This memo tracks a search: for AlGa5Se6 (single layer), what share of Ga replaced by In brings the lattice parameter a to 6.732 Å within 0.030 Å? Each run uses PBE in GPAW. The choice is restricted to the settings we can actually run, which are 0, 20, 60, 80 and 100 %.

The first run, at 60 %, gives 6.809 Å. Too high so far. One run is not enough to know which way to go, so a second one at 0 % follows, giving 6.608 Å. From the last two runs, a linear estimate lands at about 37 %. The closest setting we can use is 20 %. Result: 6.678 Å. Between 20 % and 60 % the result crosses 6.732 Å, but there is no setting in between, and neither end is close enough. We report 20 %, which gives 6.678 Å. A linear estimate places the target near 36 %.

Here is the full list of runs described above, in order:

```
share replaced (%),a (Å)
60,6.809
0,6.608
20,6.678
```